## Search over biaxial strain in the (001) plane for a chosen strain normal to the plane of SnSe (rock salt)

Question: at which biaxial strain in the (001) plane does the strain normal to the plane of SnSe (rock salt) reach 0.163 %, within 0.040 %? Answered with r2SCAN calculations in VASP. The available settings are -2, -1, +1 and +2 %, and no runs can be made at other values.

Run 1 at +2 % yields -0.372 %.
The value so far is too low. Since a crystal that is stretched in a plane usually gets thinner across it, the next setting is -1 %, which gives 0.186 %.
This is within the tolerance, so the search ends.